**Finding a target density of states near the Fermi level among crystals of space group P4/mmm that contain cobalt**

Among 12 crystals of space group P4/mmm that contain cobalt, I looked for one with a density of states near the Fermi level of 0.528 states/eV per atom to within 0.030 states/eV per atom, running PW91 in SIESTA 5.4.2 on one candidate after the other. All geometries come from an earlier relaxation with PBEsol. The table below gives the known mean atomic mass of each candidate.

```
candidate  mean atomic mass (u)
CoNi6Pt                    75.8
Ba2CoMoO6                  52.6
MnCoNi6                    58.3
Fe5Co3Pt2                  84.6
Fe3Co                      56.6
Co2RhRu                    80.5
Fe2Co5Ni                   58.1
CoNi6Pd                    64.7
Mn2CoNi                    56.9
Al2CoRu                    53.5
FeCoNi6                    58.4
Fe2CoRh                    68.4
```

In earlier results for crystals of space group P4/mmm that contain cobalt, the mean atomic mass and the density of states near the Fermi level mostly rise together. A higher mean atomic mass therefore points to a higher density of states near the Fermi level, and that guides the choice. Starting with Fe2Co5Ni, the calculated density of states near the Fermi level is 1.049 states/eV per atom. Too high. The next candidate is Ba2CoMoO6, whose mean atomic mass is lower at 52.6 u, and it gives 0.366 states/eV per atom. Linearly, the last two results point to a mean atomic mass near 53.9 u. The next candidate is Al2CoRu, whose mean atomic mass of 53.5 u is nearest, and it gives 0.557 states/eV per atom. With this result inside the tolerance, the search is complete after three runs.